I look for an ionisation energy of 7.22 eV, within 0.10 eV, among 11 films that contain tin. Each candidate is calculated separately with PBE in GPAW.

Each candidate's band gap, taken from earlier calculations, is shown below.

```
candidate         crystal structure             film  band gap (eV)
SnPbSe2(100)                 P4/nmm            8.7 Å            0.8
Cs2SnI4Br2(110)                Imm2           20.6 Å            0.7
SnSiO4(110)                  C222_1            5.3 Å            2.6
GeSnTeS(11-20)                  R3m            4.2 Å            1.1
Ge5Sn(11-20)                   P3m1  4.2 Å, H-capped            1.6
CdSnTeSe(11-20)                 R3m            6.5 Å            1.4
MgSnTeC(11-20)                  R3m            5.8 Å            0.3
GeSnTeSe(11-20)                 R3m           19.1 Å            0.5
Sn3N4(0001)                  P6_3/m            6.9 Å            0.3
K2Sn2SbAs(11-20)               P3m1            4.3 Å            0.7
CdSnTe2(11-20)                 R-3m            4.5 Å            0.8
```

Previous results for films that contain tin link band gap and ionisation energy. Those with a larger band gap mostly have a higher ionisation energy, and I choose on that basis.

1. Starting with GeSnTeSe(11-20): 4.64 eV.
2. Below target. The next choice is Ge5Sn(11-20), with a larger band gap of 1.6 eV, giving 4.97 eV.
3. Too low a result was obtained, and the next candidate, SnSiO4(110), was picked for its larger band gap of 2.6 eV. Its result is 8.22 eV.

I found no match. From the results so far and the rule behind the search, the crystal I want should have a band gap between 1.6 eV and 2.6 eV, but none of the untried candidates falls in that range. The closest was SnSiO4(110), at 8.22 eV.